The aim was to find which of 12 crystals that contain gallium had a band gap of 1.37 eV, within 0.20 eV. The band gap was calculated with optB88-vdW in Quantum ESPRESSO 7.5, one candidate at a time. Structural relaxation had been carried out earlier with a different method, PBEsol.

The mean atomic mass was already known for every candidate, as listed below.

| candidate | mean atomic mass (u) |
|---|---|
| AlGaIn5BP8 (Pm) | 58.1 |
| Sc3GaO6 (R3) | 30.1 |
| YAlGa2N4 (P-42m) | 38.9 |
| Ga3AlN4 (P-43m) | 36.5 |
| AlGa2In5P8 (Pm) | 61.8 |
| Ti12GaIn2Sn (P-6m2) | 62.0 |
| GaIn3As4 (Pmm2) | 89.2 |
| Al3GaO6 (R3) | 24.7 |
| Ga5SbAs2N2 (P1) | 64.8 |
| GaN (wurtzite) | 41.9 |
| AlGaAu (P4mm) | 97.9 |
| GaAl3As4 (Pmm2) | 56.3 |

For crystals that contain gallium, earlier results showed that the band gap was mostly smaller where the mean atomic mass was higher. The search made use of this. The search started with AlGa2In5P8, for which the result was 0.84 eV. This was too low, so a crystal with a lower mean atomic mass came next: GaAl3As4, with 56.3 u. It gave 1.38 eV. This crystal was the one sought, and no further candidates were examined.